### Searching crystals that contain indium for a target Young's modulus

Target: a Young's modulus of 52.5 GPa, within 3.0 GPa, from a pool of 11 crystals that contain indium. Each run covers one candidate, using MACE-MPA-0 in MACE.

The table below lists the volume per atom for each candidate, as known from earlier calculations.

| candidate | structure | volume per atom (Å³) |
|---|---|---|
| AlGaIn2O4 | P-3m1 | 13.0 |
| AlGa2InCu2O8 | Pm | 11.2 |
| Mg4InSb | R-3m | 26.4 |
| AlGa2In2As5 | P1 | 25.9 |
| Al3In3AsP5 | Pmm2 | 23.9 |
| ScAl2InS6 | R3 | 19.6 |
| GaInCu2O4 | P-6m2 | 13.0 |
| InAs | zinc blende | 29.7 |
| In2Ni3Sb2 | Cm | 18.4 |
| GaIn10Sn | C2 | 26.7 |
| CaIn2SbP | P6_3mc | 29.2 |

The choice is guided by earlier results for crystals that contain indium: where the volume per atom is larger, the Young's modulus is mostly lower.

For Al3In3AsP5, the first candidate, the result is 95.8 GPa.

The value lies above the target. Next is InAs, whose volume per atom of 29.7 Å³ is larger, and it gives 54.4 GPa.

With this result, the crystal that was looked for is found after two runs.